Selecting among crystals that contain indium by effective hole mass

Which of 10 crystals that contain indium has an effective hole mass of 0.14 mₑ, within 0.03 mₑ? To answer this, the candidates are calculated one at a time with LDA in CP2K. All structures had first been relaxed with r2SCAN.

The table below lists the minimum direct gap of each candidate. These values come from earlier calculations.

<table>
<tr><th>candidate</th><th>structure</th><th>minimum direct gap (eV)</th></tr>
<tr><td>AlGaIn2O6</td><td>Cm</td><td>1.42</td></tr>
<tr><td>Al4GaInAs6</td><td>C222</td><td>1.07</td></tr>
<tr><td>Sc3Ga3In2N8</td><td>Pm</td><td>1.34</td></tr>
<tr><td>Sc2AlIn3N6</td><td>C2/m</td><td>2.34</td></tr>
<tr><td>Ga2In3P5</td><td>C2</td><td>0.72</td></tr>
<tr><td>Al2Ga2InP5</td><td>Imm2</td><td>1.33</td></tr>
<tr><td>Al3GaInP5</td><td>R3m</td><td>1.16</td></tr>
<tr><td>YScInN3</td><td>I4mm</td><td>0.55</td></tr>
<tr><td>CsInCl2</td><td>Cmcm</td><td>1.56</td></tr>
<tr><td>Al3Ga2In3N8</td><td>Pm</td><td>1.17</td></tr>
</table>

Earlier work on crystals that contain indium gives a rule. A larger minimum direct gap mostly means a larger effective hole mass. The search follows this rule.

The first candidate is Al3Ga2In3N8. Its effective hole mass comes out as 0.46 mₑ. The result is too high. The next candidate is Al4GaInAs6, with a smaller minimum direct gap of 1.07 eV. It gives 0.17 mₑ. This is the crystal that was looked for. The search ends here.